# Finding the pressure that gives CoNi2S4 (spinel) its wanted volume per atom

The aim is to find the pressure at which CoNi2S4 (spinel) attains a volume per atom of 13.574 Å³, to within 0.060 Å³. Calculations with PET-OMat-S in UPET provide the answer. Only the settings 0, 4, 8 and 12 GPa enter the calculations, so the answer must come from among them.

We begin at 0 GPa and obtain 14.699 Å³. The search now has a value that is too high. Because pressure lowers the volume per atom, it turns to 4 GPa, and this run produces 14.260 Å³. A linear estimate places the target at about 10.3 GPa. Taking the nearest available setting, 12 GPa, we obtain 13.564 Å³. This meets the target of 13.574 Å³ within the tolerance, so no further runs are needed.